We search 12 films with (100) faces that contain oxygen for an electron affinity of 5.4 eV. The tolerance is 0.1 eV. Candidates are calculated one after the other with PW91 in VASP. The crystal structures were relaxed with PBEsol beforehand.

The table lists the band gap of each candidate, taken from earlier calculations.

| candidate | crystal structure | film | band gap (eV) |
|---|---|---|---|
| Ba2CaB2O6(100) | C2/m | 12.6 Å | 2.96 |
| SnO2(100) | rutile | 9.5 Å | 1.70 |
| AlNO4(100) | P2_1 | 11.6 Å | 1.99 |
| SiO2(100) | P4_12_12 | 7.6 Å | 5.52 |
| HfTiO4(100) | C2/m | 5.0 Å | 2.32 |
| SiGeN2O(100) | P2_1 | 9.6 Å | 2.90 |
| SnSiO4(100) | P-42_1m | 8.9 Å | 1.99 |
| ZrHfO4(100) | P2_1 | 10.1 Å | 3.42 |
| ZrTiO4(100) | Pmma | 9.7 Å | 2.21 |
| ZrO2(100) | Pca2_1 | 10.5 Å | 3.61 |
| TiO2(100) | rutile | 6.9 Å | 2.13 |
| Sc2O3(100) | C2/m | 22.6 Å | 3.79 |

Among films with (100) faces that contain oxygen, those with a larger band gap mostly have a smaller electron affinity, according to earlier results. The search uses this trend.

1. First, ZrO2(100): the electron affinity is 3.8 eV.
2. Since the value is too low, we try HfTiO4(100). Its band gap of 2.32 eV is smaller. The result is 3.7 eV.
3. Against expectation, HfTiO4(100) moved the result away from the target. Band gap is only part of the picture. The search continues. Since the value is too low, we try AlNO4(100). Its band gap of 1.99 eV is smaller. The result is 5.4 eV.

The result is close enough to 5.4 eV, so this is the crystal looked for.